A target static permittivity among crystals of three elements

Among 12 crystals of three elements, the task is to find a crystal whose static permittivity is 5 to within 1. The static permittivity is calculated with PBE, in the unnamed plane-wave code, candidate by candidate. The table sets out the band gap of every candidate, as known from earlier calculations.

```
candidate         band gap (eV)
ZnGa2Se4 (I-4)              1.4
Mg2TiO4 (spinel)            4.5
Si7SnC8 (Pm)                1.5
Ag2BrCl (P4/mmm)            0.6
ZrSiO4 (F-43m)              4.9
MgZn2O3 (P-3m1)             1.7
Sc2HgS4 (P-42m)             1.4
Si2GeN4 (P2_1/m)            3.5
TiSiO4 (F-43m)              4.0
YAlP2 (P3m1)                1.3
Si3Ge3N8 (Pm)               3.0
Ga3PN2 (Cmc2_1)             1.6
```

Among crystals of three elements, a larger band gap has mostly gone with a lower static permittivity in earlier results. The choice follows this.

1. Starting with MgZn2O3, the calculated static permittivity is 23.
2. As the value is above the target, Mg2TiO4 is chosen next for its larger band gap of 4.5 eV. It yields 11.
3. Too high, so the search moves to a larger band gap and takes ZrSiO4, with 4.9 eV. The result is 4.

The search ends with this crystal, which meets the target after three runs.